### Setting the volume per atom of Ti2AlAuO6 (P4/mmm) by adjusting the pressure

The volume per atom of Ti2AlAuO6 (P4/mmm) depends on the pressure, and the task is to find the setting at which it equals 10.43 Å³ within 0.03 Å³. All calculations use PBEsol in the unnamed code. For this question, the available settings are 0, 3, 6, 9 and 12 GPa. Runs at any setting in between cannot be made.

Starting at 0 GPa, the calculation returns 10.89 Å³.
Pressure lowers the volume per atom, as is known from physics. With the current value too high, this fixes the side on which the next setting lies, and 6 GPa was therefore run. Its result was 10.56 Å³.
A straight line through the last two results reaches the target at about 8.4 GPa. The nearest available setting is 9 GPa, which gives 10.42 Å³.
This is within the tolerance, and the search ends here after three runs.